For Ta2S5 (Cmmm), the volume per atom depends on the pressure. Runs with PBEsol in GPAW are used to find where it equals 22.855 Å³, within 0.080 Å³. The settings open to calculation are 0, 1.5, 3 and 4.5 GPa.

The search starts at 0 GPa, where the value is 23.861 Å³. At this stage the value is too high. Because pressure lowers the volume per atom, the search moves to 3 GPa. The result is 23.014 Å³. The target is still ahead. The next setting, 4.5 GPa, gives 22.639 Å³. No available setting meets the target of 22.855 Å³. The two neighbouring settings 3 GPa and 4.5 GPa give results on either side of it. Both miss the tolerance. The nearest result is that of 3 GPa, which gives 23.014 Å³. Linear interpolation places the target at about 3.6 GPa.